## Biaxial strain in the (001) plane as a handle on the Fermi velocity of NbVCN (P4/mmm)

Here's a search for the biaxial strain in the (001) plane at which NbVCN (P4/mmm) has a Fermi velocity of 5.739 ×10⁵ m/s (tolerance 0.040 ×10⁵ m/s). All runs are PBEsol, done in GPAW 26.7.0. The calculations can only be done at -2.4, -1.2, 0, +1.2 and +2.4 %. Any answer has to come from that set.

The first run, at 0 %, gives 5.272 ×10⁵ m/s.

The value is below the target, but a single run doesn't show the direction. A second run at −2.4 % gives 5.728 ×10⁵ m/s. That's within the tolerance, so the search is done.